## Sheets that contain bromine: a search by ionisation energy

Which of 11 sheets that contain bromine has an ionisation energy of 6.0 eV, within 0.1 eV? The ionisation energy is calculated for one candidate at a time, with LDA in GPAW. The structures come from an earlier relaxation with rev-vdW-DF2. The table below gives the band gap for each candidate. The values come from earlier calculations.

```
candidate,form,band gap (eV)
Al2InTlBr8,2 layers,2.2
MnZnBr4,2 layers,1.1
GaSBr,single layer,1.3
CdPbBr4,single layer,3.0
CrBr3,2 layers,1.2
InBr,3 layers,1.2
AlTlBr4,2 layers,2.5
CrGaS2Br2,single layer,0.2
MoBr2O2,2 layers,0.9
GePbPBr,2 layers,0.5
CrSBr,2 layers,0.2
```

We choose by band gap. For sheets that contain bromine, a larger band gap has mostly gone with a higher ionisation energy.

Start with MoBr2O2. The result is 6.8 eV. This is too high, so we need a smaller band gap. CrGaS2Br2 has 0.2 eV. Its result is 6.0 eV. This is the crystal we were looking for.